Screening crystals of three elements for a target electronic permittivity

Among 15 crystals of three elements, we look for one whose electronic permittivity lies within 0.400 of 3.785. The calculations use the unnamed code at the PBE+D3(BJ) level, one candidate at a time. The candidates and their minimum direct gap, as found in earlier calculations, are as follows.

| candidate | structure | minimum direct gap (eV) |
|---|---|---|
| ScTaCl8 | P2 | 2.15 |
| Au2IBr | I4_1md | 1.94 |
| Sc2Br3F3 | R3 | 3.17 |
| WMo3S8 | Cm | 1.52 |
| AgBiO2 | R-3m | 2.05 |
| AlCuSe2 | R-3m | 1.73 |
| HfTiCl8 | P2 | 2.42 |
| SiGeS4 | P-4m2 | 1.73 |
| Sn2SeS3 | P-3m1 | 1.23 |
| Sc2H3Br3 | R32 | 2.09 |
| WMo3S8 | Pmm2 | 1.42 |
| SiSnS4 | P-4m2 | 1.46 |
| GeSiC2 | P-6m2 | 1.54 |
| MgZnCl4 | C2/m | 4.54 |
| GaAlN2 | P4/mmm | 2.27 |

In earlier results for crystals of three elements, crystals whose minimum direct gap is larger mostly have an electronic permittivity that is lower. This trend steers the search. The calculation for AlCuSe2, the first candidate, yields an electronic permittivity of 7.838. As the value exceeds the target, a crystal with a larger minimum direct gap is chosen next. This is HfTiCl8, at 2.42 eV, and the result is 3.540. This crystal meets the target of 3.785, which concludes the search after two runs.